# Li3P (P6_3/mmc): reaching a target lattice parameter a by varying the pressure

We vary the pressure for Li3P (P6_3/mmc). The goal is a lattice parameter a of 4.014 Å, within 0.010 Å. The calculations use MACE-MPA-0 in MACE. Settings in between cannot be run. The allowed settings are 0, 3, 6, 9 and 12 GPa.

A first run at 0 GPa gives 4.244 Å. The result so far is too high. We know that pressure usually shortens the lattice parameters. So the next run uses 3 GPa. It gives 4.152 Å. The last change helped, but not enough. We go on to 6 GPa, which gives 4.076 Å. The last two runs give a linear estimate of about 8.4 GPa. The nearest available setting is 9 GPa. There we get 4.015 Å. 4.015 Å at 9 GPa is within the tolerance. The search is complete after four runs.